## Search for a target ionisation energy among films that contain aluminium

Which of 11 films that contain aluminium comes to an ionisation energy of 5.316 eV, within 0.050 eV, was determined through successive PBEsol calculations in GPAW, one candidate per run. All calculations start from geometries that had been relaxed with PBE. The candidates and their band gap, as known from earlier calculations, are set out below.

| candidate | crystal structure | film | band gap (eV) |
|---|---|---|---|
| AlAgSeS(010) | Cc | 12.5 Å | 1.62 |
| Al6Ga4Sb5As5(100) | – | 8 Å, Sb at the surface | 0.55 |
| AlBN2(010) | Cm | 6.7 Å | 1.93 |
| AlGaO3(001) | C2/m | 22.4 Å | 1.50 |
| AlGa3AsP3(010) | Cm | 7.9 Å | 1.25 |
| Al3In2N5(11-20) | – | 8 Å, In at the surface | 0.91 |
| AlInSbN3(100) | – | 10 Å, Sb at the surface | 1.83 |
| AlN(11-20) | wurtzite | 9.4 Å | 2.94 |
| Sc3Al2InN6(11-20) | – | 9 Å, In at the surface | 0.47 |
| ScAl2Ga3N6(10-10) | P31m | 14.6 Å | 2.24 |
| Al2GaSb2As(11-20) | P3m1 | 6.4 Å | 0.19 |

For films that contain aluminium, earlier calculations indicate that the ionisation energy is mostly higher where the band gap is larger. The search made use of this.

The initial candidate, AlGaO3(001), has a calculated ionisation energy of 7.062 eV. The value being too high, the search turns to Al2GaSb2As(11-20), which has a smaller band gap (0.19 eV). Its calculated value is 4.890 eV. According to a linear estimate, the target corresponds to a band gap of about 0.45 eV. The candidate closest to this among those left is Sc3Al2InN6(11-20) (0.47 eV), with a result of 3.819 eV. The result for Sc3Al2InN6(11-20) moved away from the target, contrary to the rule of thumb, which shows that the band gap is not the only factor. As the value is below the target, AlGa3AsP3(010) is chosen next for its larger band gap of 1.25 eV, and it gives 5.344 eV. This crystal is therefore the one that was sought, and the search ended there.